### Finding a target band gap within crystals with the cubic perovskite structure

We search 10 crystals with the cubic perovskite structure for one with a band gap of 4.017 eV to within 0.100 eV. Candidates are calculated one after another using r2SCAN+D3(BJ) in the unnamed plane-wave code.

The following table gives the mean atomic mass, which is known for all candidates.

```
candidate	mean atomic mass (u)
KTaO3	54
SrGeO3	42
SrSiO3	33
KMgF3	24
KZnF3	32
AgWO3	68
RbTaO3	63
SrTiO3	37
LaAlO3	43
LiTaO3	47
```

For crystals with the cubic perovskite structure, earlier results indicate that the band gap is mostly smaller when the mean atomic mass is higher. The search makes use of this.

1. Starting with LiTaO3, we obtain a band gap of 2.874 eV.
2. Since the result is too low, the next candidate should have a lower mean atomic mass. We choose SrGeO3, with 42 u, and obtain 1.075 eV.
3. Against the expected trend, SrGeO3 moves the result away from the target, which shows that the mean atomic mass is not all that counts. We continue the search. Since the result is too low, the next candidate should have a lower mean atomic mass. We choose KMgF3, with 24 u, and obtain 8.406 eV.
4. The result lies above the target. Moving to a higher mean atomic mass, we calculate SrTiO3 (mean atomic mass 37 u) and find 2.282 eV.
5. From the last two results, a linear estimate suggests a mean atomic mass of about 33 u. We therefore calculate SrSiO3, whose mean atomic mass of 33 u is the closest left, and obtain 3.922 eV.

This crystal is therefore the one that was sought, and the search ends after five runs.